Screening crystals of space group I2_12_12_1 for a target minimum direct gap

The question addressed here is which of 13 crystals of space group I2_12_12_1 has a minimum direct gap of 0.841 eV, within 0.100 eV. The minimum direct gap is calculated with r2SCAN in the unnamed plane-wave code, one candidate at a time. For each candidate, the volume per atom has been obtained in earlier calculations. These values are as follows.

```
candidate  volume per atom (Å³)
ZnSnAsP                   23.90
AlAgSeS                   22.82
Zn2HgS3                   19.42
InAgPBr                   28.68
CdSiAsP                   22.54
MgPbAsP                   27.79
LiGaSeS                   21.58
CdSnAsP                   26.88
AlAuSeS                   22.43
MgGeAsP                   23.31
AlCuSeS                   19.92
ZnSiAsP                   20.14
AsNO                      14.79
```

For crystals of space group I2_12_12_1, earlier results indicate that the minimum direct gap is mostly smaller where the volume per atom is larger. The choice of the next candidate follows this. A first calculation for MgPbAsP yields 0.475 eV. With the value too low, CdSnAsP is chosen next for its smaller volume per atom of 26.88 Å³. Its result is 0.357 eV. The result for CdSnAsP moved away from the target, contrary to the rule of thumb, so the volume per atom is evidently not the only factor. The search continues. As the value falls short of the target, the next candidate is chosen with a smaller volume per atom. This is MgGeAsP (23.31 Å³), which yields 1.646 eV. A straight line through the last two results puts the target at a volume per atom of about 25.54 Å³. Of those left, ZnSnAsP comes nearest (23.90 Å³), and it gives 0.754 eV. Having reached the target after four runs, the search ends with this crystal.